On the pressure required for a prescribed Fermi velocity of Zn2HgSn (F-43m)

For Zn2HgSn (F-43m), the pressure is sought at which the Fermi velocity comes to 11.74 ×10⁵ m/s, with a tolerance of 0.03 ×10⁵ m/s. The runs are PBE calculations performed in SIESTA. The available runs are restricted to 0, 1, 2, 3 and 4 GPa, and no intermediate settings can be computed.

The first run, at 0 GPa, gives 11.43 ×10⁵ m/s. The search began at an extreme of the available settings. The value obtained there was too low, which leaves only settings on one side. Of these, 2 GPa is taken next and gives 11.63 ×10⁵ m/s. The straight line through the two most recent results meets the target at roughly 3.1 GPa. At 3 GPa, the nearest setting that can be used, the calculation gives 11.76 ×10⁵ m/s. The result is within the tolerance, so the search is complete after three runs.

For reference, the runs described above are tabulated below in the sequence in which they were carried out.

```
pressure (GPa)  mean Fermi velocity (×10⁵ m/s)
0                                        11.43
2                                        11.63
3                                        11.76
```